**Determination of the biaxial strain in the (0001) plane that yields a prescribed mean nearest-neighbour distance in TiZn2 (P6_3/mmc)**

The biaxial strain in the (0001) plane at which the mean nearest-neighbour distance of TiZn2 (P6_3/mmc) reaches 2.645 Å, within 0.003 Å, is sought here by calculations with PET-OMat-S in UPET 0.3.1. The settings considered here are restricted to -3, -1.5, 0, +1.5 and +3 %.

Starting at -3 %, the calculation gives 2.589 Å. It is known that stretching a crystal usually moves its atoms apart. With the current value too low, the calculation was therefore repeated at 0 %, which yielded 2.633 Å. A linear estimate from the last two runs places the target near +0.8 %. The closest setting available is +1.5 %, and it yields 2.645 Å. The result is therefore sufficiently close to the target of 2.645 Å, and no further runs were needed.